At what biaxial strain in the (10-10) plane does the in-plane stress of Tl2Ni3S2 (R-3m) come to -3.0 GPa, give or take 0.4 GPa? This search answers the question with PET-OMAD-S calculations run in UPET. Runs are available at -3, -1.5, +1.5 and +3 % and at no other settings.

A first calculation at +3 % returns 2.4 GPa. The value obtained so far is too high. Since more stretching needs more tensile stress, the next run uses -1.5 %, which gives -1.7 GPa. Drawing a straight line through the last two points puts the target near -2.9 %. We run the closest available setting, -3 %, and obtain -3.7 GPa. We therefore have to stop without a setting that meets the target. The results for -3 % and -1.5 % bracket the target of -3.0 GPa, but both miss the tolerance. -3 % comes closest, giving -3.7 GPa. A straight line between the two results crosses the target at about -2.5 %.